LaNi5 (P6/mmm): setting the density by biaxial strain in the (0001) plane

This entry tracks a search over biaxial strain in the (0001) plane for LaNi5 (P6/mmm). The target is a density of 8.924 g/cm³ within 0.020 g/cm³, and each run uses PBEsol in Quantum ESPRESSO. We can run at -1.6, -0.8, 0, +0.8 and +1.6 %, with nothing in between.

The search starts at 0 %, which gives 8.748 g/cm³. Current result is too low, and stretching a crystal usually lowers its density. That points to −1.6 %, which comes out at 8.930 g/cm³. That is within tolerance, so the search stops here. Exactly 8.924 g/cm³ would correspond to about −1.547 %, interpolated between runs.